The task is to find which of 11 crystals that contain sulfur has a bulk modulus of 97 GPa, within 1 GPa. Single-candidate runs with PBEsol in the unnamed plane-wave code are used. Earlier calculations give the following values of the volume per atom for the candidates.

| candidate | structure | volume per atom (Å³) |
|---|---|---|
| Al4CdAs4S | R3m | 23.123 |
| BeCu3S4 | P-43m | 16.108 |
| MgGeS3 | R-3 | 18.817 |
| MgZn4S3O2 | Imm2 | 16.126 |
| Ge4Te2SeS | P2/m | 22.882 |
| ZnAg2SiSe2S2 | C2 | 21.692 |
| Zn2SnS3 | P-3m1 | 18.188 |
| ZnCu2PbS4 | I-42m | 20.167 |
| BeCu2SiSeS3 | Cm | 16.975 |
| Mg3Zn2CdSe3S3 | P31m | 23.386 |
| Cd2TeS | P3m1 | 29.209 |

Among crystals that contain sulfur, a larger volume per atom mostly goes with a lower bulk modulus, according to earlier results. The choice of the next candidate follows this trend.

Al4CdAs4S is taken first. Result: 70 GPa.

The result is too low. MgZn4S3O2, with a smaller volume per atom of 16.126 Å³, follows and gives 92 GPa.

This is too low, so a crystal with a smaller volume per atom is next: BeCu3S4, with a volume per atom of 16.108 Å³. It gives 97 GPa.

This crystal satisfies the tolerance for the target value 97 GPa, which ends the search after three runs.